Which of the 12 crystals that contain gallium reaches a longitudinal speed of sound of 5.086 km/s, within 0.200 km/s? The candidates are calculated in turn with PBEsol, using VASP 6.6.1.

The candidates and their known mean atomic mass are as follows.

| candidate | mean atomic mass (u) |
|---|---|
| Ga2InBi2As (I-4m2) | 125 |
| AlGaIn2Sb4 (P-42m) | 102 |
| NbGaC2 (P6_3mc) | 47 |
| Ga2BSb3 (P3m1) | 86 |
| YGaCu2O4 (P-3m1) | 44 |
| Ga4Sb2AsP (P3m1) | 79 |
| ScAl2GaN4 (Pm) | 28 |
| Ga4InSb4P (I-4) | 91 |
| Sc2GaInO6 (R3) | 37 |
| GaAl3N4 (Pm) | 26 |
| Ga2BP3 (P3m1) | 41 |
| GaAuSiSe4 (I-4) | 87 |

In earlier results for crystals that contain gallium, the mean atomic mass and the longitudinal speed of sound mostly move in opposite directions: a higher mean atomic mass goes with a lower longitudinal speed of sound. This is used to select the next candidate.

The first candidate is Sc2GaInO6, and its longitudinal speed of sound comes out as 7.281 km/s. The result exceeds the target. The next candidate therefore has a higher mean atomic mass: Ga2BSb3 (86 u), which gives 4.428 km/s. According to a straight line through the last two points, the target lies at a mean atomic mass of about 75 u. The remaining candidate closest to this is Ga4Sb2AsP (79 u), giving 4.500 km/s. The result falls short of the target. The next candidate therefore has a lower mean atomic mass: NbGaC2 (47 u), which gives 6.372 km/s. The search is therefore concluded without a crystal that meets the target of 5.086 km/s. On the evidence collected and by the search rule, the mean atomic mass of the wanted crystal should lie between 47 u and 79 u. No candidate that has not yet been computed lies in this range. Of the crystals examined, Ga4Sb2AsP came closest, with 4.500 km/s.